This brief looks for the biaxial strain in the (0001) plane at which Li2TaNbO6 (R-3) has an in-plane stress of −5.53 GPa, to within 0.60 GPa. The calculations use PET-OMAD-S and are run with UPET 0.3.1. For reference, the available settings are -2.4, -1.2, +1.2 and +2.4 %, and no others.

A first run is made at +2.4 %. The result is 5.07 GPa. The value so far is too high. Since more stretching needs more tensile stress, the next run moves to +1.2 %, which gives 2.52 GPa. From the last two runs, a linear estimate gives roughly −2.6 %. The next run is at −2.4 %, the nearest available setting, with a result of −5.94 GPa. That is close enough to the target of −5.53 GPa, and the search stops here.